**Screening crystals of two elements for a wanted maximum zone-centre phonon frequency without LO shift**

Search over 9 crystals of two elements for a maximum zone-centre phonon frequency without LO shift of 432.0 cm⁻¹ within 100.0 cm⁻¹. Method: HSE06+D3(BJ) in the unnamed code, one candidate per run.

From earlier calculations, the candidates have the following mean nearest-neighbour distances.

| candidate | structure | mean nearest-neighbour distance (Å) |
|---|---|---|
| H5C7 | P2_1 | 1.14 |
| GeO2 | CdI2 type | 1.90 |
| GaS | C2/m | 2.32 |
| HC2 | P2_1/c | 1.19 |
| In2S3 | Cmc2_1 | 2.46 |
| HfO2 | CdI2 type | 2.09 |
| SO2 | Aea2 | 1.43 |
| V2O5 | P2_1/m | 1.67 |
| C5F4 | P2_1/c | 1.33 |

In earlier results for crystals of two elements, mean nearest-neighbour distances and maximum zone-centre phonon frequencies without LO shift mostly move in opposite directions, a larger mean nearest-neighbour distance going with a lower maximum zone-centre phonon frequency without LO shift. This guides the choice.

1. HC2 comes first and yields 3225.9 cm⁻¹.
2. The result is too high. In2S3, with the larger mean nearest-neighbour distance of 2.46 Å, follows and gives 375.8 cm⁻¹.

The answer is In2S3, at 375.8 cm⁻¹, found in two runs.